This workflow searches 11 indium-doped crystals that contain silicon for one whose substitution energy equals 1.745 eV to within 0.200 eV, calculating candidates one after another with PET-OMat-S in UPET 0.3.1.

As a starting point, the workflow draws on earlier calculations of the distance to the site's neighbours, listed here for every candidate.

| candidate | crystal structure | defect | mean distance to neighbours (Å) |
|---|---|---|---|
| Si14GePb | P-42m | In-doped, cell of 32 atoms | 2.58 |
| Si6GeC5 | Pmm2 | In-doped, cell of 48 atoms | 2.18 |
| SiGe11 | P3m1 | In-doped, cell of 48 atoms | 2.60 |
| Mg2SiGeO6 | R3 | In-doped, cell of 40 atoms | 2.14 |
| Pt3IrSi4 | Pm | In-doped, cell of 32 atoms | 2.73 |
| Cu2SiS3 | Cc | In-doped, cell of 36 atoms | 2.48 |
| Si3N4 | I-43d | In-doped, cell of 28 atoms | 2.08 |
| YFe2Si2 | I4/mmm | In-doped, cell of 25 atoms | 2.53 |
| Si5GeN8 | Pm | In-doped, cell of 42 atoms | 2.04 |
| WSi2 | I4/mmm | In-doped, cell of 27 atoms | 2.72 |
| CuAgHgSiSe4 | I-4 | In-doped, cell of 32 atoms | 2.78 |

In earlier results for indium-doped crystals that contain silicon, crystals whose distance to the site's neighbours is larger mostly have a substitution energy that is lower, which serves as a guide for the selection.

The search starts with In-doped WSi2, and the calculation gives 2.501 eV.

Since the result lies above the target, a crystal with a larger distance to the site's neighbours is taken next: In-doped CuAgHgSiSe4, at 2.78 Å, which gives -0.307 eV.

From the last two points, a linear estimate suggests a distance to the site's neighbours of roughly 2.74 Å. The candidate nearest to this is In-doped Pt3IrSi4, with 2.73 Å, and its result is 1.214 eV.

With the results in hand, the search comes to an end without a crystal that fits. Both the guiding rule and the values so far indicate a distance to the site's neighbours between 2.72 Å and 2.73 Å for the wanted crystal, but the untried candidates all fall outside that range. The best approach to 1.745 eV was In-doped Pt3IrSi4's, at 1.214 eV.